Search over pressure for the wanted mean nearest-neighbour distance of ZrHfMo4 (F-43m)

We want the pressure at which the mean nearest-neighbour distance of ZrHfMo4 (F-43m) comes to 2.7696 Å, give or take 0.0030 Å, and we are finding it with MACE-MPA-0 in MACE 0.3.16. Only 0, 5, 10 and 15 GPa are open to us as settings for the runs.

We started at 10 GPa and got 2.7882 Å.

So far the result is too high. Since pressure usually brings the atoms closer together, we moved to 15 GPa next, and that gave 2.7714 Å.

That is within the tolerance, so the search ends here after two runs.